Candidates from a set of 11 crystals that contain aluminium are calculated one at a time with PET-OMAD-S in UPET, until one shows an elastic constant C11 of 68.72 GPa within 10.00 GPa. The table below lists the formation energy of each candidate from earlier calculations.

\begin{tabular}{lrr}
\hline
candidate & structure & formation energy (eV/atom) \\
\hline
Al2In2Sb3P & R3m & -0.11 \\
Ti2Al3C4 & P6\_3/mmc & -0.44 \\
AlIn2Sb3 & P3m1 & -0.08 \\
AlBPN & P3m1 & -0.80 \\
Al2CdPt & P-3m1 & -0.41 \\
Al3Cu3Ir2 & P-6m2 & -0.31 \\
AlInBi2 & R-3m & 0.11 \\
Al2Cu5Rh & R-3m & -0.24 \\
Al4SbAs3 & I-42m & -0.34 \\
Al4P2S3 & P-6m2 & -0.53 \\
TiAlWC & P-6m2 & -0.49 \\
\hline
\end{tabular}

Earlier results for crystals that contain aluminium show that those with a higher formation energy mostly have a lower elastic constant C11, and this trend guides the choice among the candidates.

Starting with Al4SbAs3, we find an elastic constant C11 of 93.32 GPa.

The value exceeds the target, and we choose Al3Cu3Ir2, whose formation energy is higher at -0.31 eV/atom. It gives 250.53 GPa.

With Al3Cu3Ir2, the result moves the wrong way, against the rule of thumb. This means formation energy does not account for everything, and we go on with the search. Being above the target, this points to a crystal with a higher formation energy, and AlInBi2, at 0.11 eV/atom, yields 72.25 GPa.

This crystal therefore matches the target of 68.72 GPa, and the search stops after three runs.